Using SIESTA 5.4.2 with PBE+D3, we looked for the thickness of a film with (001) faces at which MgO (rock salt) attains a minimum direct gap of 3.96 eV, accepting results within 0.02 eV. Runs are available at 4.2, 8.4, 12.6 and 16.8 Å and at no other settings.

A first run at 4.2 Å returns 3.67 eV. Because the first run was already at a limit of the range and came out too low, the remaining choices all fall on one side. 8.4 Å was next in line and produced 3.86 eV. Since the previous step had not gone far enough, we moved further in the same direction, to 12.6 Å, which gives 3.96 eV. This is within the tolerance of the target value, so the search ends here after three runs.

For reference, every run discussed so far is collected below in the order it was made.

```
thickness (Å),minimum direct gap (eV)
4.2,3.67
8.4,3.86
12.6,3.96
```